Selecting from crystals of three elements by their formation energies

The task is to find, among 12 crystals of three elements, one whose formation energy is −0.61 eV/atom within 0.10 eV/atom. Candidates are calculated one by one with PBEsol, using VASP. For every candidate the mean nearest-neighbour distance is already known from earlier calculations. The table below collects these values.

```
candidate          mean nearest-neighbour distance (Å)
Hg3SeS2 (I-4m2)                                 2.5727
NiPdSi (P6_3/mmc)                               2.4101
Li3GaO3 (R32)                                   1.8022
Ni4PtSi10 (R-3m)                                2.3331
In2AsP (P3m1)                                   2.5722
CaPbF6 (Fm-3m)                                  2.0957
CaMgF4 (P4/mmm)                                 2.2131
InCuPd2 (P-6m2)                                 2.5706
NiPtGe2 (Pmc2_1)                                2.3954
HfNbB2 (R-3m)                                   2.3180
VAu4O4 (I-42m)                                  1.9572
Hf3TaB8 (P6/mmm)                                2.0194
```

In the search that follows, one guide is the trend seen earlier for crystals of three elements: where the mean nearest-neighbour distance is larger, the formation energy is mostly higher as well. Calculated first, InCuPd2 has a formation energy of −0.04 eV/atom. This is too high, so a crystal with a smaller mean nearest-neighbour distance comes next: NiPtGe2, with 2.3954 Å. It gives −0.44 eV/atom. Drawing a straight line through the last two points, one expects the target at a mean nearest-neighbour distance of roughly 2.3209 Å. The nearest remaining crystal is HfNbB2, with 2.3180 Å, which yields −0.57 eV/atom. That matches the target of −0.61 eV/atom within the tolerance, so this is the crystal that was looked for.